### Searching films with (11-20) faces for a chosen ionisation energy

Candidate by candidate, r2SCAN calculations in GPAW 26.7.0 test 10 films with (11-20) faces for an ionisation energy within 0.08 eV of 4.10 eV. We take the structures as relaxed with PBE and do not relax them again.

The following table collects the band gap of each candidate, as known from earlier calculations.

```json
[
  {"candidate": "GaInAsP(11-20)", "crystal structure": "R3m", "film": "6.2 Å", "band gap (eV)": 0.71},
  {"candidate": "MgCdTe2(11-20)", "crystal structure": "P3m1", "film": "9.3 Å", "band gap (eV)": 2.45},
  {"candidate": "LiBC(11-20)", "crystal structure": "P6_3/mmc", "film": "4.1 Å", "band gap (eV)": 0.44},
  {"candidate": "ZnBeTeS(11-20)", "crystal structure": "R3m", "film": "7.8 Å", "band gap (eV)": 2.36},
  {"candidate": "Li4CdP2(11-20)", "crystal structure": "R-3m", "film": "4.4 Å", "band gap (eV)": 1.60},
  {"candidate": "B2PN(11-20)", "crystal structure": "R3m", "film": "8.7 Å", "band gap (eV)": 0.56},
  {"candidate": "ScH2Cl(11-20)", "crystal structure": "P6/mmm", "film": "7.1 Å", "band gap (eV)": 1.51},
  {"candidate": "SiGe(11-20)", "crystal structure": "wurtzite", "film": "5.9 Å, H-capped", "band gap (eV)": 2.45},
  {"candidate": "SiGe3(11-20)", "crystal structure": "P3m1", "film": "6.0 Å, H-capped", "band gap (eV)": 2.19},
  {"candidate": "LiGaS2(11-20)", "crystal structure": "R3m", "film": "9.0 Å", "band gap (eV)": 2.24}
]
```

In earlier results for films with (11-20) faces, candidates whose band gap is larger mostly have an ionisation energy that is higher. This guides which one the search tries.

The search starts with MgCdTe2(11-20). Its ionisation energy is 5.96 eV. To bring the value down, we try GaInAsP(11-20), with a band gap of 0.71 eV, which is smaller. It returns 5.35 eV. That is too high, so we pick a crystal with a smaller band gap: LiBC(11-20), with 0.44 eV. It gives 3.87 eV. The last two results, joined by a straight line, suggest a band gap of about 0.48 eV. Among those left, B2PN(11-20) (0.56 eV) fits best. Its result is 5.01 eV. The search rule and the data collected over four runs agree on where to look: a band gap between 0.44 eV and 0.56 eV. The list of untried candidates, however, holds nothing in that interval, and the search ends there. Of all the crystals tested, LiBC(11-20) comes closest, with 3.87 eV.